## A target refractive index among crystals of space group C2/m that contain oxygen

The question here is which of 12 crystals of space group C2/m that contain oxygen has a refractive index of 2.12, within 0.02. The refractive index is calculated with PBEsol in the unnamed plane-wave code, one candidate at a time.

The table below lists the band gap of each candidate, taken from earlier calculations.

```
candidate,band gap (eV)
LaCO,2.89
V2CdO6,2.54
LaY2Cu3O6,2.50
Ba2Ag2O3,1.77
Mg2GeSnO6,2.32
Al2GaAg3O6,1.26
Sr4GeSnO8,2.83
Si3SnO8,3.35
Ba2Cu2O3,1.78
MgP2O6,4.98
Li2CO3,4.48
CaMgCdO3,1.70
```

Among crystals of space group C2/m that contain oxygen, a larger band gap has mostly gone with a lower refractive index in earlier results. We use this to pick the next candidate.

1. For the first candidate, Sr4GeSnO8, the refractive index comes out as 2.01.
2. Too low. Moving to a smaller band gap, the search takes Mg2GeSnO6, at 2.32 eV, which returns 2.04.
3. Since the value falls short of the target, Ba2Cu2O3 was taken next because of its smaller band gap of 1.78 eV. The result is 2.16.

No candidate was found. Going by the results collected and the rule used to choose candidates, a crystal that meets the target would have a band gap between 1.78 eV and 2.32 eV. None of the candidates still untried falls there. The best result, 2.16, belongs to Ba2Cu2O3.